The aim is to find the share of Sr replaced by Mg at which SrO (rock salt) has a bulk modulus of 94.4 GPa, to within 2.0 GPa. Calculations use r2SCAN in VASP. We can run the calculation at 0, 25, 50 and 75 %, but not at any other setting.

Starting from 50 %, the calculation returns 115.0 GPa. This is too high, and one run does not show which way to go. A second run at 25 % gives 101.9 GPa. A straight line through the last two runs reaches the target at about 11 %. The nearest available setting is 0 %, which gives 93.5 GPa. The result is close enough to 94.4 GPa, and no further runs are needed.